To pin down the share of Sb replaced by As at which Al8In2Sb5P5 (Cm) had a formation energy of -0.48 eV/atom, within 0.01 eV/atom, a series of MACE-MPA-0 runs was made in MACE 0.3.16. Only a fixed set of settings was available for the simulations: 0, 20, 60, 80 and 100 %.

At 0 %, the starting point, the result was -0.30 eV/atom.

The first run had used the setting at one end of the range, and its value came out too high. That left only settings on one side, so the next run used 20 %, which gave -0.33 eV/atom.

Since the last step had not gone far enough, a run at 60 % followed. It gave -0.40 eV/atom.

The change was in the right direction but too small, so 100 % was tried next and gave -0.48 eV/atom.

That settled it. The result lay within the tolerance, and four runs had been enough.